### Finding the pressure that gives Ti2Al5Co (P4/mmm) a chosen mean nearest-neighbour distance

Let's find the pressure at which the mean nearest-neighbour distance of Ti2Al5Co (P4/mmm) hits 2.641 Å, within 0.001 Å. We use VASP with PBEsol for each run. Keep in mind that runs are possible only at 0, 1.5, 3 and 4.5 GPa, and at no other setting.

Starting at 0 GPa, we get 2.668 Å. Here the physics tells us where to go: pressure usually brings the atoms closer together. Our value is too high, so we step to 3 GPa and get 2.650 Å.

Putting a straight line through the last two results puts the target at roughly 4.5 GPa. The closest setting is 4.5 GPa, and there we get 2.641 Å. Close enough, so no further runs are needed.